Here we search for the biaxial strain in the (001) plane at which the minimum direct gap of Ga2AsP (P-4m2) equals 1.06 eV to within 0.01 eV, using PBE+D3(BJ) in CP2K 2026.2. The workflow supports runs at -4.5, -3, -1.5 and 0 % and at no other settings.

At 0 %, the first run gives 0.95 eV. A first run at the outermost setting gave a value that was too low. The only way to go from there is toward the other end, so we tried -1.5 % next and got 1.01 eV. The linear estimate from the last two runs is about -2.8 %. The nearest setting we can use is -3 %, and it gives 1.06 eV. That falls within the tolerance, which finishes the search after three runs.